## Finding a crystal with a chosen density among crystals of two elements

Our question: which of 11 crystals of two elements has a density of 15.35 g/cm³, within 0.50 g/cm³? We calculate the density for one candidate at a time, with PET-OMat-S in UPET.

To guide the choice, we use the mean atomic mass. It is known for all candidates, as listed below.

```
candidate,mean atomic mass (u)
ZrV2 (cubic Laves),64
SiC3 (P-4m2),16
InAu3 (Fm-3m),176
ZrV2 (I4/mmm),64
Li2O3 (Pn-3m),12
InAu (rock salt),156
Ag2Au (CdI2 type),138
NbMo (P4/nmm),94
LaSi2 (I4_1/amd),65
WSi2 (P6/mmm),80
CoPt (R-3m),127
```

We can use a trend seen in crystals of two elements. Those with a higher mean atomic mass mostly have a higher density.

1. We start with SiC3. The result is 3.29 g/cm³.
2. With the result below the target, the search moved to InAu, whose mean atomic mass is higher at 156 u, and obtained 10.82 g/cm³.
3. Since the value is too low, a crystal with a higher mean atomic mass is chosen next. This is InAu3, with 176 u, and it gives 15.50 g/cm³.

So this is the crystal that matches the target of 15.35 g/cm³. The search ends.